Pressure required for a specified mean nearest-neighbour distance in MoP (WC type)

At which pressure does the mean nearest-neighbour distance of MoP (WC type) come to 2.4487 Å, within 0.0010 Å? Calculations with PBE in ABINIT answer this. Runs are available only at the following settings: 0, 2, 4, 6 and 8 GPa.

The first run, at 0 GPa, gives 2.4627 Å. Value so far: too high. Known behaviour: pressure usually brings the atoms closer together. Next setting: 2 GPa, result 2.4556 Å. From a straight line through the two latest results, the target falls at roughly 3.9 GPa. The closest available setting is 4 GPa. It yields 2.4489 Å. This is within tolerance of the target, and the search ends.